Calculations with r2SCAN in the unnamed code are used to find out at which share of Si replaced by Ga the distance to the site's neighbours of Si5Ge7 (C2) equals 2.4199 Å, to within 0.0020 Å. Runs are available only at the following settings: 0, 6.67, 10 and 20 %.

At 6.67 %, the first calculation gives 2.4095 Å. This is below the target, and a single run does not show which way to move, so a second run is made at 0 %. It gives 2.3839 Å. A linear estimate from the last two results places the target near 9.4 %. The next run is therefore at 10 %, the closest setting available, and it gives 2.4135 Å. The last step went the right way but not far enough, so the next run is at 20 %, further on. It gives 2.4206 Å. This value matches 2.4199 Å within the tolerance, which ends the search.

Each run mentioned above is summarised in the table that follows, in the order it was made.

```json
[
  {"share replaced (%)": 6.67, "mean distance to neighbours (Å)": 2.4095},
  {"share replaced (%)": 0, "mean distance to neighbours (Å)": 2.3839},
  {"share replaced (%)": 10, "mean distance to neighbours (Å)": 2.4135},
  {"share replaced (%)": 20, "mean distance to neighbours (Å)": 2.4206}
]
```